Finding the pressure that gives TiAl (P4/mmm) a chosen change in volume per atom

At which pressure does the change in volume per atom of TiAl (P4/mmm) come to -6.44 %? The tolerance is 0.40 %. To answer this, I ran LDA calculations in CP2K. The set of possible settings is 5, 10, 15 and 20 GPa, and no others can be run.

At 5 GPa, the first run gives -3.58 %. A value above the target at the end of the range leaves only one direction open. The run with 15 GPa comes next and gives -9.29 %. Following a straight line through the last two points, the target lies near 10.0 GPa. The next run is therefore at 10 GPa. It gives -6.63 %. This is within the tolerance. The search is complete.

Here are all the runs in the order they were carried out.

```
pressure (GPa),change in volume (%)
5,-3.58
15,-9.29
10,-6.63
```